The density of La2TiRuO6 (P4/mmm) as a function of pressure

The aim is to find, by calculation with r2SCAN in the unnamed code, the pressure for which the density of La2TiRuO6 (P4/mmm) equals 7.119 g/cm³ within 0.010 g/cm³. Calculations are available at 0, 2, 4, 6 and 8 GPa and at no other settings.

Starting at 4 GPa gives a value of 7.187 g/cm³. So far the result is too high. It is known that pressure raises the density, and this points the search toward 2 GPa. The value there is 7.121 g/cm³. Since this falls within the tolerance, the search is complete.